Goal: among 14 crystals that contain gallium, find one whose band gap is 2.351 eV within 0.200 eV. Method: r2SCAN0 calculations in the unnamed code, one candidate after another. All structures had first been relaxed with PBEsol. The properties were then calculated with another method. The following table shows each candidate with its known mean atomic mass.

```
candidate	mean atomic mass (u)
Ga3In2As5 (R3m)	81.3
GaAs (zinc blende)	72.3
Sc3GaN4 (Pmmm)	32.6
Ga2O3 (R-3c)	37.5
GaInN2 (R-3m)	53.1
Sc4Ga3InN8 (P2/m)	38.5
ScGaIn2N4 (R-3m)	50.0
Al2GaInO6 (R3)	33.5
GaAgSe2 (I-42d)	83.9
AlGa2InO6 (R3)	37.7
ScAlGa2O6 (R3)	30.7
Sc4Al2GaInN8 (P2/m)	33.1
Al2GaIn2P5 (R3m)	50.8
ScGaCu2O4 (P-3m1)	38.2
```

For crystals that contain gallium, earlier results give a useful rule: when the mean atomic mass is higher, the band gap is mostly smaller. The choice below follows this rule.

1. The first calculation is for ScAlGa2O6 and gives 7.008 eV.
2. To lower the result, we choose a higher mean atomic mass. The candidate Ga3In2As5 (81.3 u) gives 1.448 eV.
3. Linear estimate from the last two results: mean atomic mass about 73.1 u. The nearest remaining candidate, GaAs at 72.3 u, gives 2.294 eV.

No further crystals need to be checked, because this result is within the tolerance. This crystal is the one that was looked for.